How I found the pressure for a chosen elastic constant C11 in GaN (wurtzite)

I searched for the pressure at which the elastic constant C11 of GaN (wurtzite) comes to 372.84 GPa, with a tolerance of 1.00 GPa, running PBEsol in Quantum ESPRESSO 7.5. Runs are only possible at 0, 1.5, 3, 4.5 and 6 GPa, so I'll stick to those.

At 0 GPa the first calculation gives 345.18 GPa.
A run at one limit of the range gave a value that is too low. The search can only move inward from there. Next comes 1.5 GPa, with a result of 352.03 GPa.
Linearly, the last two runs point to about 6.1 GPa. I used 6 GPa, the nearest available setting, which comes out at 372.17 GPa.
This is close enough to 372.84 GPa, so no further runs were needed.